Calculations with PBEsol in CP2K, made one candidate at a time, are used to find which of 12 crystals of 5 elements reaches a band gap of 0.57 eV, within 0.10 eV. Each structure had first been relaxed with PBE, a separate method from that used for the calculations themselves.

The table below gives the mean atomic mass, already known, for each of the candidates.

```
candidate      structure  mean atomic mass (u)
ZrHfTiGeO8           I-4                  43.2
Y4Sc2AlInN8           Pm                  43.7
BaSrHfRuO6         F-43m                  60.1
CoNiPdPtSi8          R3m                  53.7
YSc2Al2InN6           C2                  36.0
K4Na2Al2AsP3          Cm                  35.3
Mg4Si2GeSnN8          P1                  28.5
MgZnCd2S2O2         Amm2                  51.3
ZrHfTiSiO8         I-4m2                  39.5
Na12CuAgHg2O8       Amm2                  40.7
Zr2HfTaNb2N6        P3m1                  67.6
K2NaAlAsP           Ima2                  39.0
```

Previous results for crystals of 5 elements suggest a useful rule: where the mean atomic mass is higher, the band gap is mostly smaller. The search makes use of this.

For K2NaAlAsP, the first crystal calculated, the band gap is 1.14 eV.

Too high, so we turn to a higher mean atomic mass, choosing Y4Sc2AlInN8 (43.7 u), which gives 0.54 eV.

That settles it: this is the crystal that meets the target of 0.57 eV.